### Choosing the biaxial strain in the (001) plane that gives Ba2NbSnO6 (P4/mmm) a target volume per atom

Suppose we need Ba2NbSnO6 (P4/mmm) with a volume per atom of 13.79 Å³, within 0.03 Å³. Which biaxial strain in the (001) plane achieves this? Calculations with PET-MAD-S 1.6 in UPET will tell. Calculations are available only at the following settings: -2.25, -1.5, -0.75 and 0 %.

To start, we try 0 %, which gives 14.02 Å³. Recall that stretching a crystal usually gives it more volume. The value so far being too high, the next run takes -0.75 %, and the result is 13.88 Å³.

Next, a straight line through the two latest points suggests about -1.23 %. The nearest available choice, -1.5 %, yields 13.74 Å³. Here the search ends without success. The results for -1.5 % and -0.75 %, two neighbouring settings, bracket the target of 13.79 Å³, and neither is close enough. We report -1.5 % as the closest, with 13.74 Å³. A straight line between the two would reach the target at about -1.23 %.